Finding the share of In replaced by Bi that gives GaIn3O6 (R3) a target lattice parameter a

The goal is a lattice parameter a of 5.927 Å, within 0.020 Å, for GaIn3O6 (R3), and the setting we vary is the share of In replaced by Bi. All runs use SevenNet-0 in SevenNet. The calculations can only be carried out at 0, 33.3, 66.7 and 100 %, so the answer has to come from among these settings.

The search begins at 0 %, where the value is 5.453 Å. Since the extreme setting we began with gave a value that was too low, the search could only proceed in one direction. Running 66.7 % next gave 5.753 Å. The direction is right but the step was too small. Going further to 100 % gives 5.921 Å. The result is within the tolerance, which completes the search after three runs.